**A crystal with a chosen formation energy among crystals that contain tungsten**

This entry searches 11 crystals that contain tungsten for a formation energy of −1.60 eV/atom within 0.10 eV/atom, calculating one candidate at a time by PBEsol in CP2K. The following table collects the mean nearest-neighbour distances of the candidates, taken from earlier calculations.

| candidate | mean nearest-neighbour distance (Å) |
|---|---|
| BaWSe4 (I4_1/a) | 2.50 |
| WC (wurtzite) | 1.97 |
| RuWO4 (Cmmm) | 1.95 |
| Ta2WMoP4 (Pmm2) | 2.47 |
| TaWCN (Pmm2) | 2.18 |
| HfWO5 (Pmm2) | 1.88 |
| Ba2ZnWS6 (Fm-3m) | 2.59 |
| VW2Si3Ge3 (I4mm) | 2.60 |
| TiWO4 (Cmmm) | 1.97 |
| CoPtW2 (Pmm2) | 2.67 |
| Co2WMo (Cmmm) | 2.60 |

In earlier results for crystals that contain tungsten, crystals with a larger mean nearest-neighbour distance mostly had a higher formation energy. I rely on this when picking the next candidate.

1. Co2WMo comes first and gives 0.03 eV/atom.
2. Since the result lies above the target, I choose a candidate with a smaller mean nearest-neighbour distance. It is TaWCN (2.18 Å), and the result is −0.75 eV/atom.
3. To bring the value down I take RuWO4, whose mean nearest-neighbour distance of 1.95 Å is smaller. It yields −1.63 eV/atom.

This is the crystal I was looking for.